Let's find, for Ga5InAs3P3 (P3m1), the pressure at which the band gap is 0.61 eV, allowing 0.02 eV either way. The calculations are done with PBE in VASP. Before guessing, remember that the setting can only be 0, 1.5, 3 and 4.5 GPa, because those are the runs we are able to do.

First we try 3 GPa, which gives 0.73 eV. That's too high, and from one run we can't tell which way to move, so the next run is at 0 GPa. It gives 0.46 eV. From a linear estimate based on the last two runs, the target should be near 1.7 GPa, so the next run is at 1.5 GPa, the nearest available, giving 0.60 eV. Here the result is inside the tolerance, and the search is done after three runs.

To keep track, the table below lists every run in the order we made them.

\begin{tabular}{lr}
\hline
pressure (GPa) & band gap (eV) \\
\hline
3 & 0.73 \\
0 & 0.46 \\
1.5 & 0.60 \\
\hline
\end{tabular}